We want to find the strain along [100] under uniaxial stress at which SnPSe3 (P2_1/c) has a minimum direct gap of 1.77 eV, give or take 0.01 eV. To find it, we run mBJ calculations in VASP 6.6.1. The crystal structures had been relaxed beforehand with PBE. The available settings are limited to -3, -2, -1 and 0 %.

At -1 %, the first calculation yields 1.80 eV.

Since the value is too high and one run shows no direction, we add a run at 0 %. It comes out at 1.82 eV.

Since the value moved away from the target, we go the other way to -2 %, which gives 1.77 eV.

This is close enough to the target, and no further runs are needed.